Using CP2K with PBE, the band gap was computed candidate by candidate to find which of 9 crystals of space group P-4 comes to 1.4 eV within 0.1 eV. Already available for all candidates is the mean atomic mass, as listed here.

| candidate | mean atomic mass (u) |
|---|---|
| Al3Ga3In2N8 | 39.49 |
| Al4Ga3InN8 | 34.00 |
| Al5Ga3N8 | 28.51 |
| AlGa3As4N8 | 40.49 |
| MgGeAsP | 50.71 |
| Ta3VO10 | 53.84 |
| Pd8SbI | 110.00 |
| Sc4AlGa3N8 | 33.00 |
| Pd8PI | 100.92 |

Earlier results for crystals of space group P-4 show that those with a higher mean atomic mass mostly have a smaller band gap. This trend guided the choice of candidates. The search opens with Sc4AlGa3N8, whose band gap comes out at 2.5 eV. As the value is above the target, Ta3VO10 is chosen next for its higher mean atomic mass of 53.84 u, and it gives 2.1 eV. Too high. A crystal with a higher mean atomic mass is chosen, Pd8PI (100.92 u), and gives 0.0 eV. At the end of the search, no candidate matched. The results so far, combined with the rule that guided the selection, narrow the expected mean atomic mass to values between 53.84 u and 100.92 u. No candidate left untried falls within these bounds. The closest result, 2.1 eV, was obtained for Ta3VO10 over three runs in total.